**Search for a target surface energy in a set of films with (10-10) faces**

This brief records a search among 9 films with (10-10) faces for a surface energy of 2.38 J/m² (tolerance 0.08 J/m²). Each candidate is calculated in turn with GPAW 26.7.0 at the PBEsol level. Previous calculations give the following mean nearest-neighbour distances for the candidates.

```
candidate       crystal structure    film  mean nearest-neighbour distance (Å)
RhPb(10-10)                P6/mmm  16.4 Å                                2.743
RhTe2(10-10)            CdI2 type  16.9 Å                                2.595
NbN(10-10)              NiAs type   7.7 Å                                2.134
Ta2NbP3(10-10)              P-62m   4.9 Å                                2.494
TaNb2N3(10-10)                R32   4.4 Å                                2.093
ZrSiC2(10-10)              P6_3mc   5.7 Å                                1.903
CrFeTe2(10-10)              P-3m1  10.4 Å                                2.570
K2HgAs(10-10)            P6_3/mmc   4.5 Å                                2.895
HfSi(10-10)             NiAs type   6.4 Å                                2.643
```

For films with (10-10) faces, previous results indicate that the surface energy is mostly lower where the mean nearest-neighbour distance is larger. The choice of candidates is guided accordingly.

Ta2NbP3(10-10) is calculated first. Its surface energy is 2.68 J/m².

Since the value exceeds the target, the next candidate has a larger mean nearest-neighbour distance. This is RhTe2(10-10) (2.595 Å), which yields 0.79 J/m².

A linear estimate places the target at a mean nearest-neighbour distance of about 2.510 Å. The closest remaining choice, CrFeTe2(10-10) with 2.570 Å, returns 0.81 J/m².

For the target of 2.38 J/m², the mean nearest-neighbour distance should lie between 2.494 Å and 2.570 Å, according to the results obtained and the rule applied throughout the search. No untried candidate falls within that window, and the search therefore ends here without a result. The closest value, 2.68 J/m², was found for Ta2NbP3(10-10).